**Pressure and the lattice parameter a of SiO2 (Pa-3)**

We search for the pressure that brings the lattice parameter a of SiO2 (Pa-3) to 4.4486 Å within 0.0010 Å, using PBEsol in VASP. The setup permits calculations at 0, 1.5, 3 and 6 GPa and at no other settings.

The search begins at 6 GPa, which gives 4.4289 Å. The current result is too low, and pressure usually shortens the lattice parameters. The search therefore tries 1.5 GPa next and obtains 4.4482 Å. This is close enough to 4.4486 Å to meet the tolerance, so no further runs follow.